The question here is at which biaxial strain in the (0001) plane the volume per atom of ScAgSe2 (P-3m1) reaches 21.10 Å³, to within 0.02 Å³. We answer it with PET-OMAD-S calculations in UPET 0.3.1. The runs are restricted to -0.75, 0, +0.75 and +1.5 %. No other settings can be used.

Starting at +0.75 %, the result is 20.94 Å³. The value so far is too low. Since stretching a crystal usually gives it more volume, the next run moves to +1.5 %, which gives 21.10 Å³. That is close enough to the target of 21.10 Å³, and the search stops after two runs.